Choosing the pressure that gives Al2Cu (I4/mcm) a wanted mean nearest-neighbour distance

The task is to find the pressure that gives Al2Cu (I4/mcm) a mean nearest-neighbour distance of 2.466 Å. The result may differ from the target by 0.002 Å. Each run uses PBEsol in SIESTA 5.4.2. The only settings that can be computed are 0, 2.5, 5 and 7.5 GPa.

The search starts at 0 GPa. The result is 2.516 Å. The current value is too high. From physics, pressure usually brings the atoms closer together. The search therefore moves to 2.5 GPa. This run gives 2.498 Å. By a linear estimate, the target lies at about 6.9 GPa. We take the nearest available setting, 7.5 GPa. The result is 2.466 Å. The result falls inside the tolerance. The search is complete.